At which strain along [010] under uniaxial stress does the density of W3MoTe4S4 (Pm) reach 8.264 g/cm³, to within 0.004 g/cm³? We answer this with PBE+D3(BJ) calculations in VASP 6.6.1. Runs are possible only at the following settings: 0, +1, +2 and +3 %.

Starting at 0 %, we get 8.348 g/cm³. The current result is too high. We know that stretching a crystal usually lowers its density, so we move to +1 %, and the value there is 8.314 g/cm³. Still short of the target, so we move on to +2 %, which gives 8.284 g/cm³. A linear estimate from the last two runs puts the target near +2.7 %. We run at +3 %, the closest setting available, and get 8.263 g/cm³. That is close enough to the target of 8.264 g/cm³, and the search stops.

Here is the full list of runs, kept in the order in which they were made.

| strain (%) | density (g/cm³) |
|---|---|
| 0 | 8.348 |
| 1 | 8.314 |
| 2 | 8.284 |
| 3 | 8.263 |